Tuning the maximum zone-centre phonon frequency without LO shift of Na2O (antifluorite) by pressure

I searched for the pressure that gave Na2O (antifluorite) a maximum zone-centre phonon frequency without LO shift of 357.30 cm⁻¹ within 4.00 cm⁻¹, calculating each setting with PBEsol in VASP 6.6.1. Only the settings 0, 2.5, 5 and 7.5 GPa were available for runs, so I could not check anything in between.

My first run was at 0 GPa. It gave 280.82 cm⁻¹. The result from the first run, made at an end setting, was too low. Because no setting existed past that end, the search could only continue in one direction, and 2.5 GPa gave 310.89 cm⁻¹. A linear estimate from the previous two points gave about 6.4 GPa. I ran the nearest available setting, 7.5 GPa, which gave 357.78 cm⁻¹. At 7.5 GPa the result was 357.78 cm⁻¹, which met the target of 357.30 cm⁻¹. That made three runs altogether.